We search among 8 single layers for one with an in-plane Young's modulus of 98.1 N/m within 1.0 N/m, computing one candidate at a time with Stillinger-Weber in LAMMPS. Earlier calculations give the mean nearest-neighbour distance for every candidate, as the following table shows.

| candidate | mean nearest-neighbour distance (Å) |
|---|---|
| W2MoS6 | 2.384 |
| WMoTe4 | 2.730 |
| WTeS | 2.501 |
| Mo4Te4Se3S | 2.569 |
| W2MoSe6 | 2.515 |
| WSeS | 2.441 |
| W2MoTe6 | 2.730 |
| W3Te5Se | 2.647 |

Among single layers, a larger mean nearest-neighbour distance has mostly gone together with a lower in-plane Young's modulus in earlier results, and the search makes use of this. We start with W2MoTe6. The calculation gives 82.7 N/m. The result lies below the target. We move to a smaller mean nearest-neighbour distance and choose Mo4Te4Se3S (2.569 Å), which yields 85.0 N/m. This is too low, so we take a crystal with a smaller mean nearest-neighbour distance next: WSeS, whose mean nearest-neighbour distance is 2.441 Å. It gives 122.0 N/m. The last two results define a line that meets the target at a mean nearest-neighbour distance of roughly 2.524 Å. We choose W2MoSe6, with 2.515 Å, and get 117.8 N/m. We end the search after four runs with no crystal found. Applied to the values obtained, the rule that guides the search requires a mean nearest-neighbour distance between 2.515 Å and 2.569 Å. All untried candidates lie outside this window. The closest value is Mo4Te4Se3S's, 85.0 N/m.